I looked for the share of Sb replaced by P at which AlGaSbAs (P3m1) has a mean nearest-neighbour distance of 2.45 Å, allowing 0.01 Å either way, using r2SCAN in VASP. As it stands, we can compute results at 0, 33.3, 66.7 and 100 % and at no other settings.

The first run, at 66.7 %, gave 2.42 Å.

Since the value was too low and the direction was not yet known, I made a second run at 100 %, obtaining 2.39 Å.

On a straight line through the two latest runs, the target falls at about 33 %. The run at 33.3 %, the closest available, gave 2.45 Å.

As this is within the tolerance, no further runs were needed. The search took three runs in total.